# Selecting from crystals of space group Pmm2 that contain phosphorus by transverse speed of sound

Among 10 crystals of space group Pmm2 that contain phosphorus, we look for one whose transverse speed of sound is 2.0 km/s, allowing 0.1 km/s. Each candidate's transverse speed of sound is calculated in turn using PBEsol in VASP.

Earlier calculations provide the volume per atom for each of the candidates, which we collect in the table below.

\begin{tabular}{lr}
\hline
candidate & volume per atom (Å³) \\
\hline
In3BAs2P2 & 22.540 \\
GaAuAsP & 21.535 \\
In4As3P & 27.533 \\
Ta2WMoP4 & 14.820 \\
Ga4As3P & 21.984 \\
Ga3InSbAs2P & 24.698 \\
Al4As3P & 22.278 \\
AlIn5As2P4 & 25.366 \\
In4Sb3P & 32.105 \\
B4SbAsP2 & 13.490 \\
\hline
\end{tabular}

For crystals of space group Pmm2 that contain phosphorus, earlier results indicate that the volume per atom and the transverse speed of sound mostly move in opposite directions, with a larger volume per atom going with a lower transverse speed of sound. We let this guide the search.

1. For the first candidate, B4SbAsP2, the calculation gives 5.2 km/s.
2. The value is too high. A larger volume per atom should help, so we take In4Sb3P, whose volume per atom is 32.105 Å³, and obtain 2.0 km/s.

We have therefore found the crystal in question and can stop here.